### Identifying, among crystals that contain magnesium, a crystal with the required shear modulus

Among 9 crystals that contain magnesium, we seek one whose shear modulus is 70.9 GPa within 2.0 GPa, calculating candidates one by one with SevenNet-0 in SevenNet.

The formation energy of every candidate is already known from previous calculations. The values are as follows.

| candidate | structure | formation energy (eV/atom) |
|---|---|---|
| Mg3In2SiO8 | Cm | −2.300 |
| CaMg3Se4 | Pm-3m | −1.385 |
| Mg2AlGaIn2O8 | Pm | −2.240 |
| MgCd4HgSe3S3 | Cm | −0.660 |
| Mg3Se2S | P3m1 | −1.300 |
| Mg2ZrGeO6 | R3 | −2.585 |
| Mg2HgTe2Se | P3m1 | −0.719 |
| MgZnO2 | P3m1 | −2.072 |
| Mg5HgO6 | C2/m | −2.246 |

Which candidate to try is decided with reference to crystals that contain magnesium, for which earlier work shows that a higher formation energy is mostly accompanied by a lower shear modulus. For MgZnO2, the first crystal calculated, the shear modulus is 44.0 GPa. As the result falls short of the target, the next candidate should have a lower formation energy. Mg2ZrGeO6, with −2.585 eV/atom, yields 69.9 GPa. This crystal therefore meets the requirement, and the search is complete.